The density of BaO2 (I4/mmm) should come to 5.005 g/cm³, within 0.050 g/cm³. The question is which share of Ba replaced by Sr achieves this. Runs with PBEsol in Quantum ESPRESSO 7.5 are used to find out. Settings are fixed in advance. They are 0, 25, 50, 75 and 100 %, and runs are possible at these only.

At 50 %, the first calculation gives 5.297 g/cm³. Too high so far. To find the direction, the next run is at 100 %. The result is 4.855 g/cm³. A straight line through the last two runs reaches the target at about 83 %. The nearest available setting is 75 %. It gives 5.086 g/cm³. No available setting reaches 5.005 g/cm³ within the tolerance. The target lies between the results of 75 % and 100 %, which are neighbours. Of these, 75 % is closer, at 5.086 g/cm³. The line joining the two results meets the target at about 84 %.

This table repeats each run described above. The rows keep the original order.

```json
[
  {"share replaced (%)": 50, "density (g/cm³)": 5.297},
  {"share replaced (%)": 100, "density (g/cm³)": 4.855},
  {"share replaced (%)": 75, "density (g/cm³)": 5.086}
]
```